**Finding the biaxial strain in the (001) plane that gives SrCaTi2O6 (P4mm) the wanted density**

The aim of this search is the biaxial strain in the (001) plane that brings the density of SrCaTi2O6 (P4mm) to 4.44 g/cm³ within 0.01 g/cm³. All runs use PBEsol in VASP 6.6.1. I can only run calculations at the following settings: 0, +1.2, +2.4 and +3.6 %.

At 0 % I get 4.55 g/cm³. The value so far was too high. Since stretching a crystal usually lowers its density, I moved to +1.2 %, on the side this points to, and obtained 4.50 g/cm³. A straight line through the last two runs reaches the target at about +2.6 %. The nearest available setting is +2.4 %, which gives 4.43 g/cm³. With that, the target of 4.44 g/cm³ is met within the tolerance, after three runs in total.